Among 9 crystals of space group R3 that contain oxygen, which reaches a maximum zone-centre phonon frequency without LO shift of 592.3 cm⁻¹ to within 2.0 cm⁻¹? Calculations with SevenNet at the SevenNet-0 level, one crystal at a time, decide it.

The table lists the mean nearest-neighbour distance of each candidate, taken from earlier calculations.

| candidate | mean nearest-neighbour distance (Å) |
|---|---|
| ScAlO3 | 1.95 |
| Sc2MnBiO6 | 2.11 |
| ScTiAl2O6 | 1.93 |
| AlFeBi2O6 | 2.01 |
| GaCuSn2O6 | 2.02 |
| Sc2RuBiO6 | 2.10 |
| Sc2GaInO6 | 2.04 |
| YScAlInO6 | 2.02 |
| CoSnBi2O6 | 2.13 |

Earlier results for crystals of space group R3 that contain oxygen show that those with a larger mean nearest-neighbour distance mostly have a lower maximum zone-centre phonon frequency without LO shift, which guides the choice.

Starting with ScAlO3, the maximum zone-centre phonon frequency without LO shift comes out as 686.4 cm⁻¹.

Too high. Next is Sc2MnBiO6, with the larger mean nearest-neighbour distance of 2.11 Å, giving 592.9 cm⁻¹.

The result is within tolerance, so this is the crystal sought, and the search ends after two runs.